I wanted to find which of 14 crystals of two elements has a density of states near the Fermi level of 0.86 states/eV per atom, within 0.03 states/eV per atom, calculating the density of states near the Fermi level for one candidate at a time with r2SCAN+SOC in the unnamed code. The crystal structures were relaxed beforehand with PBE. For every candidate, the mean atomic mass was known beforehand. It is listed below.

| candidate | structure | mean atomic mass (u) |
|---|---|---|
| Ta3Se4 | C2/m | 122.7 |
| W2Mo5 | C2/m | 121.1 |
| Cu2Sb | P4/nmm | 83.0 |
| Hf3B2 | P6_3/mmc | 111.4 |
| Rh5Ir | C2/m | 117.8 |
| Hg5Sn | R32 | 186.9 |
| NaTl | Fd-3m | 113.7 |
| WP | Pnma | 107.4 |
| Ag2F | CdI2 type | 78.2 |
| In3Ni2 | P-3m1 | 92.4 |
| Cu3Pt2 | P6_3/mmc | 116.2 |
| IrSi | Pnma | 110.2 |
| Na2Au | I4/mcm | 81.0 |
| IrRu2 | C2/m | 131.5 |

Earlier results for crystals of two elements show that those with a higher mean atomic mass mostly have a higher density of states near the Fermi level. I use this to guide the choice.

Starting candidate: Na2Au, result 0.30 states/eV per atom.

To bring the value up, I picked IrRu2, with a higher mean atomic mass (131.5 u), and got 0.85 states/eV per atom.

This is the crystal the search was meant to find, and no further candidates need checking.